One at a time, 9 crystals that contain magnesium are calculated with MACE-MPA-0 in MACE 0.3.16 until one shows a Debye temperature of 508 K, within 10 K. Values of the mean nearest-neighbour distance for all candidates are available from earlier calculations and appear below.

| candidate | structure | mean nearest-neighbour distance (Å) |
|---|---|---|
| MgAlGa3CdO8 | R3m | 1.9857 |
| MgZn4S3O2 | Imm2 | 2.1084 |
| MgZnSi2O6 | C2/c | 1.7131 |
| YMg2PO6 | Cc | 1.8262 |
| MgZnCd2Hg2Te6 | C2 | 2.7995 |
| KMg2InS4 | I-42m | 2.5592 |
| MgZnSe2 | Cm | 2.5223 |
| Mg2Zn2CdSe5 | R3m | 2.5444 |
| MgZnCd2O4 | Amm2 | 2.0615 |

Since earlier results for crystals that contain magnesium show a larger mean nearest-neighbour distance mostly going with a lower Debye temperature, the candidates are chosen accordingly. Calculated first, MgZnCd2Hg2Te6 gives 157 K. Since the result is too low, the next candidate has a smaller mean nearest-neighbour distance. This is MgAlGa3CdO8, at 1.9857 Å, and it gives 523 K. Linear estimation from the last two results suggests a mean nearest-neighbour distance of about 2.0191 Å. Nearest among those left is MgZnCd2O4, with 2.0615 Å, which gives 293 K. Taken together, the results so far and the rule guiding the search place the sought crystal at a mean nearest-neighbour distance between 1.9857 Å and 2.0615 Å. None of the candidates not yet computed falls in that range, so the search closes after three runs without a match. The nearest value came from MgAlGa3CdO8, at 523 K.